### Finding the thickness of a film with (11-20) faces that gives Nb2WCN2 (P3m1) a set mean nearest-neighbour distance

PBE calculations in the unnamed plane-wave code are used to find the thickness of a film with (11-20) faces at which Nb2WCN2 (P3m1) has a mean nearest-neighbour distance of 2.0923 Å, to within 0.0020 Å. Runs are limited to 4.4, 5.9, 7.4 and 8.8 Å.

The first run, at 5.9 Å, gives 2.0998 Å.
Too high. One run does not show which way to go, so a second run is made at 4.4 Å: 2.0922 Å.
This meets the target within the tolerance, and no further runs are needed.